Using PET-OMAD-S in UPET 0.3.1, I searched for the thickness of a film with (100) faces at which NbAsP (C2/m) has a mean nearest-neighbour distance of 2.462 Å, to within 0.004 Å. The available runs cover 4, 7.9, 11.9 and 15.8 Å and nothing in between.

The first run, at 11.9 Å, gives 2.450 Å.

The result lies below the target. I do not yet know which way to go, so I try 15.8 Å, which gives 2.460 Å. This lies close enough to the target of 2.462 Å, and I stopped after two runs.